The goal is the biaxial strain in the (100) plane that brings the mean nearest-neighbour distance of Zn2Hg4Te3Se3 (Pm) to 2.6160 Å, within 0.0010 Å. We calculate with Stillinger-Weber in LAMMPS. For this question, the data set offers runs at 0, +1, +2 and +3 % and nowhere else.

At 0 %, the first calculation yields 2.6008 Å.

The value so far is too low. Since stretching a crystal usually moves its atoms apart, the search moves to +2 %, which gives 2.6159 Å. The result is close enough to the target, and no further run is needed.